The question was which of 9 crystals with the cubic perovskite structure that contain oxygen has a minimum direct gap of 2.16 eV, within 0.03 eV. We calculated the minimum direct gap for one candidate at a time with PBE in PySCF 2.15.1. Before these calculations, all structures had already been relaxed with PBEsol. Each candidate's mean atomic mass was available before the search:

```
candidate  mean atomic mass (u)
SnPbO3                       75
SrHfO3                       63
SrTiO3                       37
HfPbO3                       87
ZrSnO3                       52
PbZrO3                       69
KNbO3                        36
ScBiO3                       60
BaTiO3                       47
```

We used a trend from earlier results for crystals with the cubic perovskite structure that contain oxygen: those with a higher mean atomic mass mostly have a larger minimum direct gap. A first calculation for SrHfO3 gave 4.21 eV. This was too high, so a crystal with a lower mean atomic mass came next: KNbO3, whose mean atomic mass is 36 u. It gave 2.18 eV. That matched the target of 2.16 eV, and no further crystals were checked.